Identification of a crystal with a given density among crystals of space group P4/mmm

The target is a density of 6.1 g/cm³, with a tolerance of 0.2 g/cm³, and the candidates are 13 crystals of space group P4/mmm. Their density is calculated individually with PBEsol in VASP. The following table lists the candidates together with the mean atomic mass of each, already known.

```
candidate     mean atomic mass (u)
Ba2CeTiO6                     55.9
NaLaTi2Se6                    73.1
Ti3SnPb2O9                    54.7
TiNb2N3                       45.9
TiRu2Si                       69.5
ScAlP2                        33.5
Ta3Al5W2                     104.5
Hf2VCo                       116.7
Ti2Al9W                       43.5
Ti2RhRu                       74.9
Cd2Pb2TeSe2S                 119.6
NaZr2BiO6                     51.0
Fe6PtGe                       75.3
```

For crystals of space group P4/mmm, previous calculations indicate that the density is mostly higher where the mean atomic mass is higher. The candidates are selected on this basis. The first calculation, for Ti3SnPb2O9, yields a density of 7.6 g/cm³. The value lies above the target. Choosing a lower mean atomic mass, the next candidate is Ti2Al9W at 43.5 u, giving 4.7 g/cm³. A straight line through the last two results places the target at a mean atomic mass of about 48.9 u. Of the remaining candidates, NaZr2BiO6 comes nearest (51.0 u), and it gives 6.2 g/cm³. This crystal is therefore the one sought, and the search ends.